## Worked exercise: finding the share of Mg replaced by Cd that gives MgCu2 (I4_1/amd) a chosen lattice parameter a

The task is to find the share of Mg replaced by Cd that brings the lattice parameter a of MgCu2 (I4_1/amd) to 4.959 Å, within 0.002 Å. Each run is a calculation with r2SCAN in VASP. Runs are possible only at the settings 0, 25, 50, 75 and 100 %.

We begin at 0 %. The result is 4.929 Å. A first result below the target at the outermost setting leaves only one direction open. The search therefore turns to 25 % and finds 4.936 Å. That step was in the right direction, but too short. The next run is at 50 %. It yields 4.944 Å. We draw a straight line through the last two results. It meets the target near 97 %. We run at 100 %, the closest setting, and get 4.974 Å. A straight line through the last two runs reaches the target at about 75 %. The nearest available setting is 75 %. It gives 4.958 Å. That is close enough to 4.959 Å. No further run is needed.